The task is to find the pressure that brings the lattice parameter c of ReMoSeS3 (P3m1) to 11.9690 Å, within 0.0300 Å. Each run is a rev-vdW-DF2 calculation in VASP. Only the settings 0, 2, 4 and 6 GPa are open to us.

We begin at 0 GPa. The result is 12.2475 Å. So far the value is too high. We know that pressure usually shortens the lattice parameters. The search therefore moves to 4 GPa. The result is 11.8083 Å. By a linear estimate, the target lies at about 2.5 GPa. The nearest setting available is 2 GPa, which yields 11.9724 Å. So 2 GPa is the answer: it gives 11.9724 Å. The search used three runs.